Using PBE in the unnamed plane-wave code, I calculate the ionisation energy of 9 films with (100) faces one at a time until one gives 6.0 eV within 0.1 eV. I list below the mean nearest-neighbour distance of each candidate, as known from earlier calculations.

| candidate | crystal structure | film | mean nearest-neighbour distance (Å) |
|---|---|---|---|
| In2O3(100) | C2/m | 6.4 Å | 2.0919 |
| In2SbAs(100) | P-4m2 | 20.4 Å | 2.7475 |
| SiO2(100) | rutile | 6.4 Å | 1.7377 |
| Sc3GaN4(100) | I4/mmm | 11.2 Å | 2.1727 |
| SrCu2O3(100) | Pmmn | 4.0 Å | 1.9495 |
| In5AsN4(100) | Imm2 | 3.7 Å | 2.1403 |
| Ag2S(100) | Cmcm | 9.2 Å | 2.4220 |
| Au4N3F3(100) | C2 | 17.9 Å | 2.0140 |
| TiSiO4(100) | Cmmm | 12.6 Å | 1.7859 |

Earlier results for films with (100) faces show that those with a larger mean nearest-neighbour distance mostly have a lower ionisation energy. I used this to choose among the candidates. My first calculation is for In5AsN4(100) and gives 5.2 eV. To bring the value up, I pick Au4N3F3(100), with a smaller mean nearest-neighbour distance (2.0140 Å), and get 6.0 eV. This crystal meets the target of 6.0 eV, which ends the search.